## Searching crystals that contain antimony for a given minimum direct gap

Here is the search for a minimum direct gap of 0.94 eV, within 0.09 eV, among 10 crystals that contain antimony. Each candidate was calculated in turn with PBE in CP2K. The crystal structures were relaxed with PBE+D3(BJ) before these calculations.

Here are the known values of the mean atomic mass for all the candidates.

\begin{tabular}{lrr}
\hline
candidate & structure & mean atomic mass (u) \\
\hline
BiSb3Te4Se2 & Pm & 124 \\
NbSbCl8 & Cmmm & 50 \\
ScSbTeSe2 & R3m & 90 \\
Sb3AsTe4Se2 & Pm & 111 \\
Bi3Sb3Te4Se2 & P3m1 & 138 \\
LiNbSb2O6 & P4mm & 44 \\
TaMo2SbO11 & R3m & 45 \\
NaNbSb2O6 & P4mm & 46 \\
TaSbF8 & Cmmm & 45 \\
TiSb2H2O6 & P-3m1 & 35 \\
\hline
\end{tabular}

Earlier results for crystals that contain antimony show that those with a higher mean atomic mass mostly have a smaller minimum direct gap, so I used that to guide the choice.

TiSb2H2O6 came first and gave 2.34 eV. With the result too high, ScSbTeSe2 came next because of its higher mean atomic mass (90 u). It gave 0.65 eV. Too low, so I picked NbSbCl8, whose mean atomic mass of 50 u is lower. Its result was 0.88 eV. This one fits, and the search ended after three runs.